Pressure as a control on the mean nearest-neighbour distance of K4PbO4 (P-1)

The question here concerns K4PbO4 (P-1): for what pressure is its mean nearest-neighbour distance equal to 2.324 Å, within 0.001 Å? I address it with r2SCAN, as implemented in VASP. The available data are limited to the settings 0, 0.5, 1 and 1.5 GPa.

I started the search at 0 GPa, where the value comes out as 2.346 Å. It is known that pressure usually brings the atoms closer together. With the current value too high, this points me towards 1 GPa, where the result is 2.330 Å. A straight line through the last two runs reaches the target at about 1.38 GPa. The nearest available setting is 1.5 GPa, and there I obtain 2.323 Å. With this result inside the tolerance, no further runs are needed. The search took three runs.

All of the runs discussed so far appear in the table that follows, in the order in which I performed them.

\begin{tabular}{lr}
\hline
pressure (GPa) & mean nearest-neighbour distance (Å) \\
\hline
0 & 2.346 \\
1 & 2.330 \\
1.5 & 2.323 \\
\hline
\end{tabular}